# Finding the biaxial strain in the (0001) plane that gives GaN (wurtzite) a wanted density

At which biaxial strain in the (0001) plane does the density of GaN (wurtzite) reach 5.837 g/cm³, within 0.010 g/cm³? We answer this with SevenNet-l3i5 calculations in SevenNet. Only the settings 0, +1, +2 and +3 % are available for runs.

The search begins at 0 %, which gives 5.928 g/cm³.

The current value is too high. Since stretching a crystal usually lowers its density, we choose +1 %, and the result is 5.840 g/cm³.

This meets the target within the tolerance, and the search ends.